Adjusting biaxial strain in the (0001) plane to reach a target in-plane stress in In2AsP (R3m)

Goal: find the biaxial strain in the (0001) plane at which the in-plane stress of In2AsP (R3m) equals −0.98 GPa to within 0.20 GPa. Method: GFN1-xTB calculations in tblite. For this question, the set of allowed settings is fixed: -2, -1, +1 and +2 %.

The first run, at +1 %, gives 0.97 GPa. The next run uses −2 % and gives −2.04 GPa. This choice follows from two facts: the value so far is too high, and more stretching needs more tensile stress. A linear estimate from the last two runs puts the target near −0.9 %. We use the closest available setting, −1 %. It gives −1.01 GPa. No further runs are needed, because this value is within the tolerance. In total, the search took three runs.